Search for the pressure that gives ScCl3 (ReO3 type) a target width of the top valence band

The pressure is to be found at which ScCl3 (ReO3 type) has a width of the top valence band of 0.77 eV, within 0.01 eV. Calculations are done with PBE in the unnamed plane-wave code. Runs can be performed at the following settings only: -2, -1, 0, 0.3, 0.7, 1.5, 3, 5, 7.5 and 10 GPa.

First, 0 GPa is tried, giving 0.65 eV. The result falls short of the target. To learn the direction, a second run is made at 1.5 GPa. It gives 0.71 eV. A straight line through the last two runs reaches the target at about 3.00 GPa. The nearest available setting, 3 GPa, gives 0.75 eV. Not far enough yet. Continuing in the same direction, the run at 7.5 GPa gives 0.86 eV. The target is enclosed by the runs at 3 GPa and 7.5 GPa, so 5 GPa is run next and gives 0.80 eV. The search ends without a match. Between 3 GPa and 5 GPa, which are adjacent settings, the target of 0.77 eV is crossed, but neither result is within the tolerance. Closest: 3 GPa, giving 0.75 eV. By linear interpolation, the target would be reached at about 3.80 GPa.